We want to find the share of Si replaced by Bi at which WSiC2 (P6_3mc) has a lattice parameter a of 3.15 Å, give or take 0.01 Å. The runs use PET-OMAD-S in UPET 0.3.1. Keep in mind that calculations can be run only at 0, 5.56, 12.5 and 25 %, so the answer has to be one of these settings.

The first run, at 5.56 %, gives 3.10 Å. Since the result is too low and the direction is not yet known, a second run follows at 0 %, giving 3.09 Å. That step moved away from the target. The next run is at 25 %, on the other side, and gives 3.15 Å. This meets the target of 3.15 Å within the tolerance, so no further runs are needed.